Among 10 crystals that contain nitrogen, we seek one whose band gap is 2.8 eV, to within 0.1 eV. Each candidate is calculated in turn with LDA, using CP2K.

The table below lists the mean nearest-neighbour distance of the candidates, as obtained in earlier calculations.

```json
[
  {"candidate": "Mg2ZnC3N6 (C2/m)", "mean nearest-neighbour distance (Å)": 1.461},
  {"candidate": "AlGaPN (R3m)", "mean nearest-neighbour distance (Å)": 2.016},
  {"candidate": "In7As2P3N2 (Cm)", "mean nearest-neighbour distance (Å)": 2.375},
  {"candidate": "ScAl2N3 (P3m1)", "mean nearest-neighbour distance (Å)": 1.907},
  {"candidate": "Ti3MoN2 (Imm2)", "mean nearest-neighbour distance (Å)": 1.996},
  {"candidate": "ScInN2 (P-4m2)", "mean nearest-neighbour distance (Å)": 2.094},
  {"candidate": "AlIn2AsN2 (P3m1)", "mean nearest-neighbour distance (Å)": 2.110},
  {"candidate": "MgScGaSnN4 (Pm)", "mean nearest-neighbour distance (Å)": 1.998},
  {"candidate": "NaSi2N3 (Cmc2_1)", "mean nearest-neighbour distance (Å)": 1.811},
  {"candidate": "Y2AlGaN4 (P2/m)", "mean nearest-neighbour distance (Å)": 2.194}
]
```

Since earlier results for crystals that contain nitrogen show that a larger mean nearest-neighbour distance mostly accompanies a smaller band gap, we let the mean nearest-neighbour distance guide the choice. The search starts at In7As2P3N2, whose calculated band gap is 0.0 eV. Too low a value calls for a smaller mean nearest-neighbour distance. The next candidate is ScAl2N3, at 1.907 Å, and it yields 2.8 eV. This meets the requirement, and the search is complete after two runs.